The question here is which of 13 crystals that contain oxygen has an elastic constant C13 of 70.90 GPa, to within 4.00 GPa. We calculate the elastic constant C13 for one candidate at a time with SevenNet-l3i5 in SevenNet 0.13.0. The formation energy of each candidate is already known from earlier calculations and is listed below.

```
candidate           formation energy (eV/atom)
ZrHfNbAlO8 (I-4)                         -3.05
Na2LiAsO4 (P-6m2)                        -1.28
Al2GaInO6 (P-3m1)                        -2.32
ZrGe2SnO6 (P4/mmm)                       -1.45
AlGaCu2O4 (P-3m1)                        -1.70
SrMg2CO (P3m1)                           -0.74
CuScO2 (R-3m)                            -2.38
YGaO3 (P6_3/mmc)                         -2.70
EuAgO2 (R-3m)                            -1.78
Ca2ZrPbO6 (P4/mmm)                       -2.26
La2MgSiO6 (P4/mmm)                       -3.01
LaTaSi2O8 (I-4m2)                        -2.84
La2AlRuO6 (R-3)                          -2.68
```

Among crystals that contain oxygen, a higher formation energy has mostly gone with a lower elastic constant C13 in earlier results. We use this to choose the next candidate. The search begins with Al2GaInO6, giving 120.60 GPa. The result is too high. Choosing a higher formation energy, we take Na2LiAsO4, whose formation energy is -1.28 eV/atom, and get 24.53 GPa. From a straight line through the last two results, the formation energy we want is about -1.78 eV/atom. The nearest remaining candidate is EuAgO2 (-1.78 eV/atom), giving 69.07 GPa. This is the crystal in question, found after three runs.